**Which pressure gives AlGa3B2N6 (Cm) the lattice parameter b we want**

Using PET-OMAD-S in UPET, we look for the pressure at which AlGa3B2N6 (Cm) reaches a lattice parameter b of 2.9582 Å, allowing 0.0030 Å either way. The available settings are 0, 4, 8 and 12 GPa, and no others can be run.

We start at 0 GPa and get 2.9805 Å. So far the result is too high. The physics helps here: pressure usually shortens the lattice parameters. Following that, we go to 8 GPa, which gives 2.9399 Å.

From a straight line through the last two points, the target should be at roughly 4.4 GPa. At 4 GPa, the nearest setting, we get 2.9594 Å. This is close enough to the target of 2.9582 Å, which ends the search after three runs.